Calculations with Stillinger-Weber in LAMMPS are carried out at several settings of biaxial strain in the (001) plane in order to determine where the in-plane stress of ZnCdTeSe (Pmm2) reaches -1.76 GPa, within 0.20 GPa. Runs can be carried out at -2, -1, +1 and +2 % only.

The search begins at -1 %, where the result is -0.77 GPa. The present value is too high. As more stretching needs more tensile stress, the appropriate next setting is -2 %. The calculation at this setting gives -1.62 GPa. This result is within the tolerance, and the search ends after two runs.